Among 10 films with (100) faces, we look for an ionisation energy of 5.475 eV within 0.100 eV. Candidates are run one after another with PBEsol in Quantum ESPRESSO. For each candidate, the band gap from earlier calculations is as follows.

\begin{tabular}{lrrr}
\hline
candidate & crystal structure & film & band gap (eV) \\
\hline
Zn5Te2Se3(100) & Imm2 & 8.2 Å & 1.8 \\
PbBrF(100) & P4/nmm & 4.1 Å & 3.4 \\
Pb2SeS(100) & Pmn2\_1 & 4.3 Å & 1.6 \\
Al4N3F3(100) & C2 & 4.1 Å & 0.5 \\
TaAlO4(100) & C2/m & 5.8 Å & 4.4 \\
ScAlO3(100) & C2/m & 12.3 Å & 4.2 \\
AlGa2P3(100) & C2 & 17.3 Å & 1.0 \\
RbAuO2(100) & Cmcm & 7.1 Å & 0.8 \\
Si3Sn(100) & P2/m & 22.8 Å, H-capped & 0.2 \\
Al2Ga2InP5(100) & I-4m2 & 5.9 Å & 0.2 \\
\hline
\end{tabular}

Among films with (100) faces, a larger band gap has mostly gone with a higher ionisation energy in earlier results, and the search uses this as a guide. For Al4N3F3(100), the first candidate, the result is 4.467 eV. Since the result falls short, the next pick has a larger band gap: Zn5Te2Se3(100) at 1.8 eV, yielding 5.475 eV. Here the search ends, since this is the crystal that was looked for.